Matching a desired band gap within a set of films that contain copper

Which of 10 films that contain copper reaches a band gap of 2.308 eV, within 0.070 eV? To answer this, I computed the band gap of one candidate at a time with HSE06 in the unnamed code. Table 1 lists the mean nearest-neighbour distance of each candidate, taken from earlier calculations.

| candidate | crystal structure | film | mean nearest-neighbour distance (Å) |
|---|---|---|---|
| Mg2InCuS4(100) | I-42m | 8.4 Å | 2.3865 |
| Ba2Cu2O3(100) | C2/m | 12.9 Å | 1.9842 |
| CuGe2As3(010) | Cc | 17.8 Å | 2.3715 |
| CuBSe2(110) | I-42d | 3.7 Å | 2.0461 |
| Ba2CuP2O8(001) | C2/m | 6.6 Å | 1.7297 |
| In2CuAgTe2Se2(100) | C2 | 15.2 Å | 2.5626 |
| CaCu2S2(11-20) | P-3m1 | 15.4 Å | 2.4368 |
| CuWO4(010) | P2/c | 5.5 Å | 1.8524 |
| Nb2Cu3O8(001) | P-1 | 11.5 Å | 1.8743 |
| Cu2SiS3(100) | Cmc2_1 | 10.8 Å | 2.1625 |

Within films that contain copper, earlier calculations show that the band gap mostly moves against the mean nearest-neighbour distance, such that a larger mean nearest-neighbour distance means a smaller band gap. The search followed this trend.

The first candidate was Ba2Cu2O3(100), for which I obtained a band gap of 3.194 eV. The result lies above the target, which calls for a larger mean nearest-neighbour distance. I took Cu2SiS3(100), at 2.1625 Å, and its calculation gave 2.809 eV. A linear estimate from the last two results places the target near a mean nearest-neighbour distance of 2.3945 Å. The nearest remaining candidate is Mg2InCuS4(100), with 2.3865 Å, which gave 2.336 eV. With this result inside the tolerance, I identified this crystal as the one sought.